Matching a target band gap among crystals that contain tin

Among 10 crystals that contain tin, which one comes to a band gap of 2.21 eV, within 0.10 eV? To find out, PBEsol calculations are run in VASP, one crystal at a time. Before these calculations, the structures had been relaxed with PBE. The mean atomic mass of each candidate is already known and is listed below.

| candidate | structure | mean atomic mass (u) |
|---|---|---|
| MgSnO3 | R32 | 38.2 |
| SnPbO3 | R32 | 74.8 |
| ZnIn2SnO6 | P-6m2 | 51.0 |
| SrCaTiSnO6 | I-4 | 39.0 |
| HfSnO4 | P-42_1m | 60.2 |
| SrCaSn | Pnma | 82.1 |
| HfSnSe4 | Cmmm | 102.2 |
| ZnSnPb4Te6 | P-3m1 | 148.2 |
| Si3SnO8 | Pmm2 | 27.6 |
| AuSn4 | Ccce | 134.4 |

The choice is guided by a trend seen earlier for crystals that contain tin. Those with a higher mean atomic mass mostly show a smaller band gap.

The search begins with ZnIn2SnO6, whose band gap is 0.00 eV. Below the target. Next is Si3SnO8, with a mean atomic mass of 27.6 u, which is lower. The calculation gives 3.03 eV. A linear estimate through the last two points gives a mean atomic mass of about 33.9 u. The remaining crystal closest to that is MgSnO3, at 38.2 u. It comes out at 2.12 eV. The result is within the tolerance. This is the crystal we were searching for.